**Finding the pressure that gives NiRu3 (Pmmm) the wanted volume per atom**

At which pressure does the volume per atom of NiRu3 (Pmmm) reach 12.58 Å³, within 0.01 Å³? Calculations with PBEsol in GPAW 26.7.0 are used to find out. Only the settings 0, 2.5, 5 and 7.5 GPa can be computed.

The first run, at 0 GPa, gives 12.68 Å³. The value so far is too high. Since pressure lowers the volume per atom, the next setting is 5 GPa. It gives 12.49 Å³.

A linear estimate from the last two results puts the target near 2.6 GPa. The closest setting available, 2.5 GPa, gives 12.58 Å³. This meets the tolerance. The search is complete.

The table gives every run in order of execution.

```
pressure (GPa),volume per atom (Å³)
0,12.68
5,12.49
2.5,12.58
```